**PrLuSn6 (P4/mmm): finding the biaxial strain in the (001) plane that gives a chosen volume per atom**

The task is to find the biaxial strain in the (001) plane that gives PrLuSn6 (P4/mmm) a volume per atom of 26.45 Å³, to within 0.02 Å³. The volume per atom is calculated with PBE in VASP. The available runs are limited to -0.8, 0, +0.8 and +1.6 %.

Starting at 0 %, we obtain 26.31 Å³. The current value is too low. Since stretching a crystal usually gives it more volume, the setting should move accordingly. The next run uses +1.6 %. Its value is 26.65 Å³.

By a linear estimate, the target lies at about +0.66 %. The closest setting we can use is +0.8 %, which gives 26.46 Å³. The result falls within the tolerance around the target. The search is complete after three runs.